The thickness of a film with (001) faces at which PbF2 (P2_12_12_1) attains a chosen band gap

We next determine the thickness of a film with (001) faces that gives PbF2 (P2_12_12_1) a band gap of 4.059 eV, within 0.040 eV, through a series of PBEsol calculations in VASP. Runs are available at 4, 8, 12.1 and 16.1 Å and at no other settings.

At 8 Å, the starting point, the result is 4.486 eV.

The value lies above the target. With only one point we cannot tell the direction, so we tried 4 Å next and obtained 4.984 eV.

This was a step in the wrong direction. Going to the other side instead, at 12.1 Å, gives 4.166 eV.

The direction was right, but the step was too small. A run at 16.1 Å gives 4.068 eV.

This meets the target of 4.059 eV within the tolerance, which concludes the search.